Screening of crystals of four elements for a set Young's modulus

The aim is to find, among 13 crystals of four elements, one with a Young's modulus of 178.5 GPa, within 8.0 GPa. Candidates are calculated one at a time with SevenNet-l3i5 in SevenNet 0.13.0. Earlier calculations give the volume per atom for each candidate, as listed below.

| candidate | volume per atom (Å³) |
|---|---|
| Hf2TiTaO8 (P2/m) | 12.1 |
| TiVPb2O6 (P4/mmm) | 12.4 |
| Ba2HfReO6 (P4/mmm) | 14.2 |
| Y2Sc3InN6 (P3m1) | 12.9 |
| SiGeSn2O8 (Cmm2) | 10.6 |
| Hf2TiCN2 (P3m1) | 11.4 |
| Ti2SnPb3O9 (Pmm2) | 14.7 |
| Y4ZrHf3O14 (R-3m) | 13.3 |
| Al7Co4NiPt2 (Pm) | 12.6 |
| Mg2Zn2CdO5 (R3m) | 13.2 |
| MnAl4NiRu2 (Cmmm) | 13.4 |
| TlBiSeS (C2/m) | 29.2 |
| Si3GeSn2C4 (R3m) | 14.6 |

Among crystals of four elements, a larger volume per atom has mostly gone with a lower Young's modulus in earlier results. The search uses this as a guide.

The first candidate is MnAl4NiRu2, with a Young's modulus of 147.3 GPa.

Since the result is too low, Hf2TiCN2 is chosen for its smaller volume per atom (11.4 Å³). It gives 332.6 GPa.

A straight line through the last two results puts the target at a volume per atom of about 13.1 Å³. Of those left, Mg2Zn2CdO5 comes nearest (13.2 Å³), and it gives 93.9 GPa.

Using a straight line through the last two results, the target volume per atom is about 12.6 Å³. Among the remaining candidates Al7Co4NiPt2 is closest, at 12.6 Å³, and yields 131.7 GPa.

Too low. Next comes Hf2TiTaO8, whose volume per atom is smaller at 12.1 Å³, and it gives 210.0 GPa.

Since the result is too high, TiVPb2O6 is chosen for its larger volume per atom (12.4 Å³). It gives 182.4 GPa.

Here the result falls within the tolerance, identifying this crystal as the one looked for.